The target is a mean nearest-neighbour distance of 2.0329 Å for Li4TaCo3O8 (R-3m), with a tolerance of 0.0005 Å. We vary the strain along [0001] under uniaxial stress and calculate each setting with CHGNet 0.3.0+D3(BJ) in the chgnet package. For this question the available settings are -4.5, -3, -1.5 and 0 %. Intermediate values cannot be run.

At 0 %, the first calculation gives 2.0356 Å.
The result so far is too high, and stretching a crystal usually moves its atoms apart. On that basis the search continues with -1.5 %, which returns 2.0328 Å.
That is close enough to the target of 2.0329 Å, and the search stops after two runs.
If we interpolate between the runs, the setting for exactly 2.0329 Å comes out at about -1.45 %.